**Tuning the transverse strain of PbTiO3 (P4mm) by strain along [001] under uniaxial stress**

Aim of this experiment: find the strain along [001] under uniaxial stress that brings the transverse strain of PbTiO3 (P4mm) to 0.215 % (tolerance 0.020 %). Method: PBEsol, as implemented in GPAW 26.7.0. Each run must use one of the settings -1, -0.5, +0.5 and +1 %. Other settings are not available.

We start at +0.5 % and obtain −0.104 %. Known from physics: a crystal that is stretched in one direction usually shrinks across it. With the current value too low, the search moves to −1 % and obtains 0.228 %. Since this value is within the tolerance, we stop here, after two runs.